**Screening crystals that contain tantalum by shear modulus**

Among 11 crystals that contain tantalum, we want one whose shear modulus is 160.23 GPa, within 6.00 GPa. The shear modulus is calculated for each candidate in turn, with PET-MAD-S 1.6 in UPET. We already have the mean nearest-neighbour distance of every candidate from earlier calculations. The table sums it up.

```
candidate          mean nearest-neighbour distance (Å)
ZrTaSi2 (Pmmm)                                    2.65
Ta2VCN2 (P3m1)                                    2.17
Sc2TaVAl2As2 (Pm)                                 2.59
TaNbCN (Cm)                                       2.23
TaNbRu2 (P4/mmm)                                  2.71
LiTaAlP3 (Ama2)                                   2.39
Ta2S5 (I4/mmm)                                    2.32
Hf2TaC3 (I4/mmm)                                  2.26
Ta3WC2 (P-3m1)                                    2.17
Ta2SiC (R-3m)                                     2.31
TaSi8SnC10 (R3m)                                  1.90
```

The choice is guided by earlier results for crystals that contain tantalum, where a larger mean nearest-neighbour distance usually came with a lower shear modulus.

For the first candidate, Sc2TaVAl2As2, the shear modulus is 59.94 GPa.

The result is below target, so a smaller mean nearest-neighbour distance is called for. TaNbCN has 2.23 Å and comes out at 159.91 GPa.

This crystal fits the requirement, which wraps up the search after two runs.